# Search for a given density among crystals of space group P4/mmm

Which of 10 crystals of space group P4/mmm has a density of 4.89 g/cm³, within a tolerance of 0.40 g/cm³? To answer this, the density is computed for each candidate in turn with AM05 in SIESTA 5.4.2. The table below gives the mean atomic mass, known in advance, for every candidate.

\begin{tabular}{lr}
\hline
candidate & mean atomic mass (u) \\
\hline
Ba2LaTaO6 & 69.05 \\
CuScO2 & 35.12 \\
Pt2SeS & 125.30 \\
Na2Mg3P2S & 26.61 \\
Zr2CN & 52.12 \\
NbAl2Ni4Mo & 59.70 \\
Rb2CdPbCl6 & 70.32 \\
Hf2CN & 95.75 \\
Mg2ZrSnO6 & 35.45 \\
LaTiSeO2 & 59.55 \\
\hline
\end{tabular}

In crystals of space group P4/mmm, a higher mean atomic mass has usually been associated with a higher density. This observation, limited to crystals of space group P4/mmm, guides the order in which candidates are examined.

The first candidate is Zr2CN, and its density comes out at 7.04 g/cm³.

The value lies above the target. The next candidate is therefore CuScO2, with a lower mean atomic mass of 35.12 u, and its calculation yields 5.64 g/cm³.

Because this value is above the target, the next calculation concerns Na2Mg3P2S, whose mean atomic mass is lower, at 26.61 u. It returns 2.31 g/cm³.

Taken together with the guiding rule, the results place the mean atomic mass of the desired crystal between 26.61 u and 35.12 u, in keeping with the target of 4.89 g/cm³. No candidate yet to be examined has a mean atomic mass in this range, and the search therefore concluded without a result. Of the crystals computed, CuScO2 came closest, with 5.64 g/cm³.